Which of 13 crystals of space group C222 that contain nickel has a lattice parameter b of 8.4039 Å, within 0.1000 Å? We calculate the lattice parameter b with SevenNet-l3i5 in SevenNet 0.13.0, one candidate at a time. We already have the mean atomic mass for all the candidates, as listed here.

\begin{tabular}{lr}
\hline
candidate & mean atomic mass (u) \\
\hline
NiAuSn8 & 120.53 \\
In8CdNi & 108.97 \\
Ta3Al4Ni2 & 85.35 \\
Al4Ni2Mo3 & 57.02 \\
YCo2Ni2B & 55.83 \\
YCoNi3B & 55.79 \\
CoNiSn8 & 106.73 \\
NiPdSn8 & 111.48 \\
Al4Ni2W3 & 86.31 \\
Hf2CoNi3Si4 & 70.43 \\
NiCuSn8 & 107.19 \\
Ti3Al4Ni2 & 40.99 \\
Sr2Ni3CuAs4 & 71.46 \\
\hline
\end{tabular}

For crystals of space group C222 that contain nickel, earlier results suggest that a higher mean atomic mass usually goes with a larger lattice parameter b. This helps us decide which candidate to try.

1. The first candidate is YCoNi3B, and its lattice parameter b comes out as 8.6393 Å.
2. Too high. The next candidate should have a lower mean atomic mass, so we take Ti3Al4Ni2, at 40.99 u, and get 8.3793 Å.

We are now close enough to the target of 8.4039 Å, and this crystal is the one we wanted.